### The biaxial strain in the (0001) plane required for a target band gap in In4Se3S (P3m1)

To locate the biaxial strain in the (0001) plane that brings the band gap of In4Se3S (P3m1) to 2.1 eV (tolerance 0.1 eV), we carried out a series of PBE0@PBE calculations with GPAW. These calculations were performed on structures relaxed earlier with PBE+D3(BJ). Calculations are available only at the following settings: -2.4, -1.2, 0 and +1.2 %.

An initial calculation at −1.2 % yields 1.9 eV. This lies below the target. A second run at 0 %, needed to determine the direction of change, yields 1.7 eV. A linear estimate from the last two results places the target near −2.4 %. At the closest available setting, −2.4 %, we obtain 2.1 eV. With the target of 2.1 eV reproduced within the tolerance, the search is complete.